## Tuning the mean nearest-neighbour distance of K2TeBrF6 (Fm-3m) by pressure

The question is at which pressure the mean nearest-neighbour distance of K2TeBrF6 (Fm-3m) reaches 2.350 Å, within 0.004 Å. Calculations with r2SCAN in GPAW 26.7.0 answer it. Only the settings 0, 1, 2, 3 and 4 GPa are available for runs.

The search starts at 2 GPa. The value there is 2.342 Å. The result up to now is too low. The relevant fact is that pressure usually brings the atoms closer together. This points toward 0 GPa. At 0 GPa the value is 2.386 Å. The results at 0 GPa and 2 GPa bracket the target. A run at 1 GPa lies between them. Its value is 2.361 Å. The results for 1 GPa and 2 GPa straddle 2.350 Å. The two settings are neighbours, so no setting lies between them. Neither result is close enough. The closest setting is 2 GPa, with a value of 2.342 Å. The target would be reached at about 1.6 GPa on a straight line.